One of 11 crystals that contain cadmium is to be identified whose band gap comes to 1.6 eV, within 0.1 eV. The candidates are calculated in turn with revPBE in GPAW 26.7.0. Before these calculations, the structures were relaxed with PBEsol.

The candidates are listed below with their mean atomic mass, which is known beforehand.

```
candidate,mean atomic mass (u)
V2CdO6 (C2/m),34.48
MgGa3InCdO8 (R3m),42.05
Mg2Cd4Te5Se (Pmm2),101.27
ZnCd3F8 (Cmmm),46.22
Mg3CdO4 (Cm),31.17
TiCdAg2O4 (P-3m1),55.00
Zn3Cd3Te5Se (Cm),104.20
Cd3TeSe2 (Cm),103.80
Cd8Te3Se5 (P3m1),104.81
Ba2Ca2CdPd3O8 (P4/mmm),57.15
CdCo2O3 (P6_3mc),46.38
```

For crystals that contain cadmium, previous calculations indicate that the band gap is mostly smaller where the mean atomic mass is higher. The candidates are selected on this basis. Starting with Mg2Cd4Te5Se, one obtains 1.3 eV. This is too low, so a crystal with a lower mean atomic mass is taken next: Ba2Ca2CdPd3O8, with a mean atomic mass of 57.15 u. It gives 0.0 eV. Contrary to expectation, the calculation for Ba2Ca2CdPd3O8 moves the result away from the target. The mean atomic mass is therefore not decisive by itself. The search is continued. Being below the target, the result points to a crystal with a lower mean atomic mass. For Mg3CdO4, with 31.17 u, the calculation gives 1.5 eV. The crystal sought has thereby been found, after three runs in total.